# Matching a required elastic constant C13 among crystals of space group P-3m1 that contain arsenic

Goal: an elastic constant C13 of 102.6 GPa, within 3.0 GPa, among 13 crystals of space group P-3m1 that contain arsenic. Candidates are run singly with PET-OMat-S in UPET.

The candidates and their volumes per atom, from earlier calculations:

```
candidate   volume per atom (Å³)
VCrAs2                     15.83
NbMnAs2                    16.97
KEuNi2As2                  22.24
VFeAs2                     14.93
LaAl2As2                   22.89
CeIn2As2                   26.78
BaSrPt2AsP                 24.50
BaSrIn4As4                 30.31
Mg3As2                     21.56
Cs3As2I9                   46.13
KEuPt2As2                  24.95
VMnAs2                     15.85
BaCd2As2                   28.46
```

Earlier results for crystals of space group P-3m1 that contain arsenic show that those with a larger volume per atom mostly have a lower elastic constant C13. This guides the choice of the next candidate. First run: KEuNi2As2, giving 18.0 GPa. To raise the value, VFeAs2 (volume per atom 14.93 Å³, so smaller) is tried: 122.9 GPa. From a straight line through the last two points, the target lies at a volume per atom of roughly 16.34 Å³. VMnAs2, with 15.85 Å³, comes closest and gives 102.5 GPa. This is close enough to 102.6 GPa. The crystal sought has been found after three runs.